In this example, the strain along [0001] under uniaxial stress is sought at which the minimum direct gap of MgGeN2 (R-3m) reaches 2.59 eV, within 0.01 eV. The question is answered by calculations with PBE+D2 in ABINIT. The crystal structures used here had been relaxed beforehand with a different method, PBE. Runs are restricted to a fixed set of settings, namely -1.6, -0.8, 0, +0.8 and +1.6 %.

The first run is made at 0 %, and a value of 2.68 eV is obtained.

This value is too high. From a single run it cannot be told in which direction to go, so a second run is made at +1.6 %. It gives 2.59 eV. This is within the tolerance, so the search is complete.